Question: at which biaxial strain in the (010) plane does the in-plane stress of Al2In2Bi3P (Pmm2) come to 1.04 GPa, within 0.20 GPa? I answer it with PBEsol calculations in VASP. I can only run the calculation at -2.4, -1.2, +1.2 and +2.4 %.

Starting point −2.4 %. Result: −2.00 GPa. I need to correct a value that is too low. Given that more stretching needs more tensile stress, the setting to try is +1.2 %. It yields 0.93 GPa. That is within the tolerance, so I stop here.